Among 15 crystals of three elements, we search for one with a maximum zone-centre phonon frequency without LO shift of 223 cm⁻¹, within 30 cm⁻¹. Candidates are calculated one at a time with PET-OMat-S in UPET 0.3.1. Known values of the mean atomic mass for the candidates:

```
candidate  structure  mean atomic mass (u)
Mn3Ga2Fe3       C2/m                  59.0
CdPb3S4         R-3m                 107.8
Li4InH4         I4/m                  16.3
OsBC           P-6m2                  71.0
Al2AsP            Pm                  40.0
CsTi2P2       I4/mmm                  58.1
Sc4Ga3N7        C2/m                  34.8
NbNiSi2         Pmm2                  51.9
MgInPd2      Heusler                  88.0
LaZn3C2       P6/mmm                  59.8
Mn2ZnAl       P4/mmm                  50.6
ScZn3C2       P6/mmm                  44.2
Co3WSi8         Cmmm                  48.8
Hg2TeS        P4/mmm                 140.2
Sc2SiPb       Pmn2_1                  81.3
```

Earlier results for crystals of three elements show that those with a higher mean atomic mass mostly have a lower maximum zone-centre phonon frequency without LO shift, which guides the choice. We start with Al2AsP, which gives 421 cm⁻¹. This is too high, so a crystal with a higher mean atomic mass is next: LaZn3C2, at 59.8 u. It gives 294 cm⁻¹. The last two results, joined by a straight line, point to a mean atomic mass of about 70.9 u. The nearest candidate left is OsBC (71.0 u), which gives 1175 cm⁻¹. OsBC takes the result further from the target, contrary to expectation from its mean atomic mass. Other factors matter, and the search continues. Since the value exceeds the target, Hg2TeS follows, with a higher mean atomic mass (140.2 u) and a result of 154 cm⁻¹. The value is below the target. A candidate with a lower mean atomic mass, CdPb3S4 at 107.8 u, gives 236 cm⁻¹. The result meets the target of 223 cm⁻¹ within tolerance, and the search ends with this crystal after five runs.